To find where the minimum direct gap of Ba2ZrTiO6 (P4/mmm) comes to 2.310 eV, within 0.010 eV, we vary the biaxial strain in the (100) plane and calculate each setting with PBE in Quantum ESPRESSO. Each candidate setting must come from this list: 0, +1, +2 and +3 %.

A first calculation at +2 % yields 2.130 eV. That is too low, and one run does not show which way to go, so we try 0 %. It gives 2.308 eV. That is within the tolerance, so the search stops here.